Task: among 12 crystals with the wurtzite structure, find one with a volume per atom of 12.588 Å³ to within 0.900 Å³. Candidates are calculated one after another with r2SCAN+rVV10 in VASP.

Known mean atomic mass values for the candidates:

| candidate | mean atomic mass (u) |
|---|---|
| InN | 64.4 |
| PtSi | 111.6 |
| BP | 20.9 |
| BeO | 12.5 |
| BN | 12.4 |
| HgSe | 139.8 |
| SiSn | 73.4 |
| GeC | 42.3 |
| TaN | 97.5 |
| TaP | 106.0 |
| SnSe | 98.8 |
| BAs | 42.9 |

For crystals with the wurtzite structure, past results show mean atomic mass and volume per atom mostly rising together: a higher mean atomic mass, a larger volume per atom. That steers the search.

1. Starting with InN: 15.524 Å³.
2. Since the value exceeds the target, the next candidate is BAs, whose mean atomic mass is lower at 42.9 u. Its result is 13.636 Å³.
3. Linear estimate: a mean atomic mass of about 31.0 u. The nearest remaining candidate is BP at 20.9 u, which gives 11.599 Å³.
4. From a straight line through the last two results, we'd want a mean atomic mass near 31.6 u. GeC comes nearest (42.3 u) and gives 12.024 Å³.

GeC meets the target with 12.024 Å³, after four runs.